Finding the share of Al replaced by In that gives Al2O3 (R-3c) the band gap we want

We run SIESTA 5.4.2 with revPBE+D3(BJ) on Al2O3 (R-3c) and change the share of Al replaced by In until the band gap lands on 3.4 eV, within 0.3 eV. We can only run calculations at 0, 25, 50, 75 and 100 %, so those are the settings we have to work with.

At 50 %, our first calculation gives 2.2 eV.

That lands below the target. To see which way to go, we run a second time at 25 % and get 3.5 eV.

We are within the tolerance now, so we can stop. In total it takes two runs.

We can interpolate between the runs to find where exactly 3.4 eV falls: at about 26.9 %.